Which of the 9 crystals that contain niobium has a density of states near the Fermi level of 0.74 states/eV per atom, to within 0.03 states/eV per atom? The density of states near the Fermi level is calculated for one candidate at a time with r2SCAN in the unnamed plane-wave code. For reference, the table below lists the volume per atom of every candidate, taken from earlier calculations.

```
candidate           volume per atom (Å³)
TaNb2Ru3 (P4/mmm)                   15.8
NbWSi2Ge2 (Amm2)                    14.8
NbMoSiC (P-6m2)                     13.3
TiNb2C3 (P-3m1)                     10.9
ZrNbMo2 (P2/m)                      17.5
Hf2NbCN2 (P3m1)                     11.6
NbAl2Pt (I-4m2)                     15.6
NbV3Si4 (Pmmm)                      13.5
Nb3Ir3Si2GeSn (Pm)                  17.3
```

The search draws on a trend seen in earlier results for crystals that contain niobium, where a larger volume per atom mostly comes with a higher density of states near the Fermi level. We begin with TaNb2Ru3, which gives 0.95 states/eV per atom. As the value exceeds the target, a crystal with a smaller volume per atom is chosen next. This is NbV3Si4, at 13.5 Å³, and the result is 0.63 states/eV per atom. Drawing a straight line through the two most recent results points to a volume per atom near 14.3 Å³. We therefore try NbWSi2Ge2 (14.8 Å³) and obtain 0.25 states/eV per atom. Against the rule of thumb, NbWSi2Ge2 takes the value further from the target. Clearly the volume per atom is not all that matters, and the search goes on. Since the value is too low, NbAl2Pt is tried next because of its larger volume per atom of 15.6 Å³. Its result is 0.75 states/eV per atom. This is the crystal the search was looking for, so it ends here.